The target is a change in volume per atom of 2.4 % with a tolerance of 0.3 %, among 15 chlorine-doped crystals. Calculations use PBE in VASP, one candidate at a time. The distance to the site's neighbours of every candidate is known from earlier calculations and listed below.

\begin{tabular}{lrrr}
\hline
candidate & crystal structure & defect & mean distance to neighbours (Å) \\
\hline
Zn2Cd2TeS3 & P3m1 & Cl-doped, cell of 32 atoms & 2.746 \\
Fe2TeSe & P-6m2 & Cl-doped, cell of 32 atoms & 2.674 \\
Cd2SeS & P3m1 & Cl-doped, cell of 36 atoms & 2.872 \\
GeSn3O8 & Immm & Cl-doped, cell of 24 atoms & 2.443 \\
GaCuTeS & I2\_12\_12\_1 & Cl-doped, cell of 32 atoms & 2.892 \\
BaCaW2O8 & I-4 & Cl-doped, cell of 24 atoms & 2.441 \\
MnCoF4 & Cmm2 & Cl-doped, cell of 24 atoms & 2.312 \\
AgSbTeSe & P3m1 & Cl-doped, −2\% biaxial strain in the (0001) plane, cell of 36 atoms & 3.132 \\
HfC & rock salt & Cl-doped, cell of 32 atoms & 2.512 \\
K2S & antifluorite & Cl-doped, cell of 24 atoms & 3.418 \\
GeO2 & P4\_2/mnm & Cl-doped, cell of 24 atoms & 2.314 \\
CdCu2GeS4 & Pmn2\_1 & Cl-doped, cell of 32 atoms & 2.600 \\
ZrCd2O4 & spinel & Cl-doped, cell of 28 atoms & 2.723 \\
MgZn5O6 & P3m1 & Cl-doped, cell of 48 atoms & 2.379 \\
Cd2TeSe & P-4m2 & Cl-doped, cell of 32 atoms & 2.931 \\
\hline
\end{tabular}

The choice follows a trend from earlier results for chlorine-doped crystals: where the distance to the site's neighbours is larger, the change in volume per atom is mostly smaller.

1. The first calculation, for Cl-doped GeSn3O8, gives a change in volume per atom of 8.3 %.
2. The value is too high. Moving to a larger distance to the site's neighbours, we take Cl-doped AgSbTeSe, whose distance to the site's neighbours is 3.132 Å, and obtain 1.7 %.
3. A straight line through the last two results puts the target at a distance to the site's neighbours of about 3.059 Å. Of the remaining candidates, Cl-doped Cd2TeSe comes nearest (2.931 Å) and gives 1.4 %.
4. Contrary to what its distance to the site's neighbours suggests, the value for Cl-doped Cd2TeSe moved away from the target. Factors other than the distance to the site's neighbours matter, and the search goes on. To raise the value, the next choice has a smaller distance to the site's neighbours: Cl-doped Cd2SeS, with 2.872 Å, giving 2.0 %.
5. Since the value falls short of the target, we pick Cl-doped Zn2Cd2TeS3, with a smaller distance to the site's neighbours of 2.746 Å. Its result is -1.1 %.
6. The rule of thumb fails for Cl-doped Zn2Cd2TeS3, whose result is further from the target. Since the distance to the site's neighbours does not tell the whole story, the search continues. To raise the value, the next choice has a smaller distance to the site's neighbours: Cl-doped HfC, with 2.512 Å, giving 2.5 %.

This crystal is the match, and the search concludes.